The maximum atomic spin moment of FeNi4Ru3 (R-3m) was to be brought to 2.507 μB, within 0.009 μB, by choice of the pressure. The runs used PBEsol in SIESTA. Relaxation of the structures had been done with PBE, ahead of the calculations listed here. Only the settings 0, 2.5, 5 and 7.5 GPa were available for the runs.

At 0 GPa, the first run gave 2.570 μB.

After the first run at an extreme setting gave a value that was too high, the search was limited to settings on one side. The result for 2.5 GPa was 2.526 μB.

This moved toward the target without reaching it, so the search went further, to 5 GPa, which gave 2.482 μB.

No setting met the tolerance. The target of 2.507 μB lay between the results for the neighbouring settings 2.5 GPa and 5 GPa, but neither was close enough. The closer of the two was 2.5 GPa, with 2.526 μB. A straight line between the two results reached the target at about 3.6 GPa.